The task is to find, among 11 crystals of space group P-43m, a crystal with a volume per atom of 26.963 Å³, to within 0.500 Å³. Each candidate is calculated separately with SCAN in VASP. We start from what is known. The following table lists the mean atomic mass of each candidate.

\begin{tabular}{lr}
\hline
candidate & mean atomic mass (u) \\
\hline
Ge5C3 & 49.9 \\
GaIn3As4 & 89.2 \\
Ga4SbN3 & 55.3 \\
In4As3P & 89.4 \\
Sc4Au4Ge3Sn & 108.7 \\
NbAu3Se4 & 125.0 \\
Ga3AlAs4 & 67.0 \\
In4AsN3 & 72.0 \\
Ga4PN3 & 44.0 \\
Si5Ge3 & 44.8 \\
Ga4AsN3 & 49.5 \\
\hline
\end{tabular}

In earlier results for crystals of space group P-43m, crystals with a higher mean atomic mass mostly show a larger volume per atom. The choice of candidate follows this trend.

We start the search with Sc4Au4Ge3Sn and obtain 20.385 Å³.

The result falls short of the target. So we look for a higher mean atomic mass and take NbAu3Se4, with 125.0 u. Its result is 26.514 Å³.

This crystal meets the target of 26.963 Å³. The search took two runs.